Using PBEsol in CP2K 2026.2, calculate the degree of spin polarisation near the Fermi level of 10 crystals of space group Cmmm one by one until one comes to 47.1 % within 2.0 %. Known mean atomic mass for all candidates:

```
candidate  mean atomic mass (u)
AlFe2B2                   32.06
VSnS4                     49.65
Mn2Ni5Pt                  74.80
Fe2NiPt                   91.37
CoAg                      83.40
CoCu                      61.24
Fe3Ni                     56.56
Fe2PdPt                  103.30
MoGeO4                    38.76
AlGaFe4B4                 36.33
```

Guide for the search: among crystals of space group Cmmm, the mean atomic mass and the degree of spin polarisation near the Fermi level have mostly risen together in earlier results, a higher mean atomic mass going with a higher degree of spin polarisation near the Fermi level.

1. For AlGaFe4B4, taken first, the calculated degree of spin polarisation near the Fermi level is 4.1 %.
2. Result below target. Next candidate Mn2Ni5Pt, whose mean atomic mass of 74.80 u is higher. It gives 8.7 %.
3. Going to a higher mean atomic mass because the value is too low: Fe2PdPt, mean atomic mass 103.30 u, result 46.1 %.

This crystal meets the target of 47.1 %. Search ended after three runs.